This section determines the share of Sb replaced by As at which AlGa3Sb4 (Amm2) attains a lattice parameter b of 8.670 Å, within 0.030 Å, using PBEsol calculations carried out in GPAW 26.7.0. Calculations are available at 0, 25, 50, 75 and 100 % and at no other settings.

We begin at 25 %, where the calculation yields 8.523 Å.

This is too low. Since a single run does not show in which direction to move, a second run is made at 0 %. It gives 8.662 Å.

The target of 8.670 Å is thereby met within the tolerance, after two runs in all.